### Searching among crystals of space group R-3m for a chosen volume per atom

Which of 11 crystals of space group R-3m comes to a volume per atom of 12.089 Å³, within 0.600 Å³, is found by calculating the candidates one after another with revPBE in SIESTA. Each candidate comes with a known mean atomic mass, as listed here.

| candidate | mean atomic mass (u) |
|---|---|
| CsAuF2 | 91.97 |
| ZrTaGe2 | 104.36 |
| Zr3HfO8 | 48.35 |
| Ni4RuSi10 | 41.11 |
| Al4C3 | 20.57 |
| KBiS2 | 78.05 |
| AlNi | 42.84 |
| Zr5HfN8 | 53.33 |
| CsKF2 | 52.50 |
| ZrGeN2 | 47.97 |
| SrAg4Bi2 | 133.87 |

Earlier results for crystals of space group R-3m show that those with a higher mean atomic mass mostly have a larger volume per atom as well. This trend guides the choice among the candidates. The first candidate is SrAg4Bi2, whose volume per atom comes out at 26.297 Å³. This is too high, so the next candidate should have a lower mean atomic mass: Zr5HfN8, with 53.33 u. It gives 13.845 Å³. A linear estimate from the two latest results suggests a mean atomic mass of roughly 41.97 u. Among those not yet tried, Ni4RuSi10 is nearest, with 41.11 u. Its result is 14.062 Å³. Against expectation, the result for Ni4RuSi10 is further from the target than before. The mean atomic mass is only part of the story, and the search proceeds. To bring the value down toward the target, we take Al4C3, with a lower mean atomic mass of 20.57 u. Its result is 11.798 Å³. With this, the target of 12.089 Å³ is met within the tolerance, and the search among the crystals is over.